### Adjusting pressure to reach a set density for Pb6TeSe2S3 (P4/mmm)

Calculations with PBEsol in Quantum ESPRESSO 7.5 are used to find the pressure at which the density of Pb6TeSe2S3 (P4/mmm) equals 8.04 g/cm³ to within 0.01 g/cm³. The search is confined to 0, 0.5, 1 and 2 GPa, since runs are possible at these settings only.

At 0.5 GPa, the first calculation yields 8.11 g/cm³.

Status: the value is too high. It is known that pressure raises the density. Setting 0 GPa lies on the side this indicates, and its result is 8.04 g/cm³.

The search ends here, since the result is close enough to the target. Total: two runs.